**Reaching a chosen density in NbMoSe4 (Cm) by adjusting strain along [100] under uniaxial stress**

For NbMoSe4 (Cm), we search for the strain along [100] under uniaxial stress that yields a density of 6.685 g/cm³, allowing a deviation of 0.009 g/cm³. Each trial is a calculation with r2SCAN+D3(BJ) in VASP. The calculations, however, can only be carried out at -1.5, -0.75, 0, +0.75 and +1.5 %, and at no other settings.

The first run, at +0.75 %, gives 6.618 g/cm³. The result up to this point is too low. It is known that stretching a crystal usually lowers its density, so the setting has to be shifted accordingly, and with -0.75 % the calculation gives 6.701 g/cm³. With the target enclosed by the runs at -0.75 % and +0.75 %, the next choice is 0 %, between these two settings. There the result is 6.658 g/cm³. Although the target of 6.685 g/cm³ lies between the results for -0.75 % and 0 %, which are neighbours among the available settings, neither result is within the tolerance, so no setting meets the requirement. The nearest is -0.75 %, giving 6.701 g/cm³. Interpolating linearly between the two suggests that the target would be reached at roughly -0.47 %.